# Finding the pressure at which Ba2TiSnO6 (Fm-3m) reaches a target mean nearest-neighbour distance

The aim is the pressure that brings the mean nearest-neighbour distance of Ba2TiSnO6 (Fm-3m) to 2.139 Å, within 0.002 Å. Calculations with r2SCAN in VASP answer this. The accessible settings are limited to 0, 3, 6 and 9 GPa.

At 0 GPa, the first run yields 2.173 Å.

Because pressure usually brings the atoms closer together, a value that is too high calls for 3 GPa. This gives 2.161 Å.

From a straight line through the last two results, the target lies at about 8.5 GPa. We run at 9 GPa, the nearest setting available, and obtain 2.139 Å.

The target of 2.139 Å is thus met within tolerance, after three runs.